# Screening of films with (11-20) faces for a target ionisation energy

The task is to identify which of 11 films with (11-20) faces has an ionisation energy of 4.741 eV within 0.080 eV. Candidates are calculated one after another with PBEsol, using the unnamed code.

Earlier calculations provide the band gap of every candidate, as summarised in the table below.

```
candidate           crystal structure             film  band gap (eV)
InCdSbS(11-20)                    R3m            6.6 Å          1.066
InCuO2(11-20)                    R-3m            9.9 Å          0.296
Zn2Cd2TeS3(11-20)                P3m1            8.1 Å          1.532
Zn2Cd3Te3S2(11-20)                R3m            6.4 Å          1.669
RbGaSbH(11-20)                   P3m1            6.5 Å          1.075
Zn2SeS(11-20)                    P3m1            9.7 Å          2.191
Sn(11-20)                         R-3  7.0 Å, H-capped          0.715
Mg2TeS(11-20)                    P3m1            6.4 Å          2.582
MgZnCd2S4(11-20)                 P3m1            4.0 Å          2.775
Sr2Au2AsP(11-20)                P-6m2            8.8 Å          0.442
Mg2CdHgTe4(11-20)                P3m1            4.6 Å          2.256
```

In earlier results for films with (11-20) faces, the band gap and the ionisation energy mostly increase together. This relation, limited to films with (11-20) faces, served as a guide in the search.

1. The search is started with Mg2CdHgTe4(11-20), which gives 5.583 eV.
2. Since the value is too high, the search moves to a smaller band gap. For Zn2Cd2TeS3(11-20), with 1.532 eV, 5.442 eV is obtained.
3. As the value exceeds the target, a candidate with a smaller band gap is chosen, namely Sn(11-20) (0.715 eV), which yields 4.713 eV.

Sn(11-20) meets the target with 4.713 eV, after three runs.